Going through crystals of space group Pm-3m that contain carbon to hit a chosen lattice parameter a

Out of 10 crystals of space group Pm-3m that contain carbon, which one has a lattice parameter a of 4.62 Å, within 0.03 Å? We calculate lattice parameter a one candidate at a time with PBE in GPAW 26.7.0. We already have the mean atomic mass for every candidate, listed below.

```
candidate  mean atomic mass (u)
Zr4CN3                    52.37
CaNi3C                    45.63
Hf3MoC4                   84.93
Mn3ZnC                    48.44
Ti3InC                    54.09
Sc3PbC                    70.82
Mn3GeC                    49.89
Hf3NbC4                   84.55
Ti3TaC4                   46.57
AlNi3C                    43.01
```

For crystals of space group Pm-3m that contain carbon, a higher mean atomic mass has mostly gone with a larger lattice parameter a in earlier results, so that's a useful guide here. Our first calculation is for Mn3ZnC, and it gives 3.87 Å. Too low. Next is Hf3NbC4, whose mean atomic mass is higher at 84.55 u, and it gives 4.61 Å. This crystal fits, and the search ends after two runs.